## Search for a target Debye temperature among crystals of three elements

This search aims to identify, among 10 crystals of three elements, one whose Debye temperature equals 346.8 K within 30.0 K. The Debye temperature of each candidate is computed individually with r2SCAN in VASP 6.6.1.

The volume per atom of each candidate is known from earlier calculations and is listed below.

| candidate | volume per atom (Å³) |
|---|---|
| Al4P3N (P-43m) | 17.370 |
| AlGaRu2 (Heusler) | 13.380 |
| TiNbB4 (P6/mmm) | 8.874 |
| GaIn5N6 (P31m) | 14.851 |
| Al2InP3 (P3m1) | 22.131 |
| GeSn3O8 (Cmmm) | 11.380 |
| CaMgSe2 (P4/mmm) | 23.563 |
| AlBN2 (P3m1) | 8.217 |
| ZrAl2B6 (R-3m) | 9.290 |
| RuSbO3 (R3c) | 11.977 |

Earlier results for crystals of three elements show that those with a larger volume per atom mostly have a lower Debye temperature. This guides the choice of candidates. Beginning with GaIn5N6, the calculation yields a Debye temperature of 415.1 K. To bring the result down, a candidate with a larger volume per atom is needed. The next calculation is for Al4P3N, with a volume per atom of 17.370 Å³, and gives 633.8 K. Against the expected tendency, Al4P3N takes the result further from the target. The volume per atom evidently does not determine the outcome alone, and the search goes on. Since the value exceeds the target, the next candidate should have a larger volume per atom. The calculation for CaMgSe2, whose volume per atom is 23.563 Å³, gives 363.9 K. The crystal thus meets the target of 346.8 K, and the search concludes.